Adjustment of the pressure to reach a chosen density for Lu2Bi2AsCl (P3m1)

At what pressure does the density of Lu2Bi2AsCl (P3m1) reach 9.094 g/cm³, to within 0.040 g/cm³? This is answered with a series of PBE+D3(BJ) calculations in VASP 6.6.1. Calculations can be carried out only at 0, 1, 2, 3 and 4 GPa, so any answer is restricted to these settings.

Starting at 0 GPa gives a value of 8.845 g/cm³.

At this point the result is too low. It is known that pressure raises the density, so the search moves to 1 GPa, obtaining 9.079 g/cm³.

That is within the tolerance of the target value, and no further runs are needed.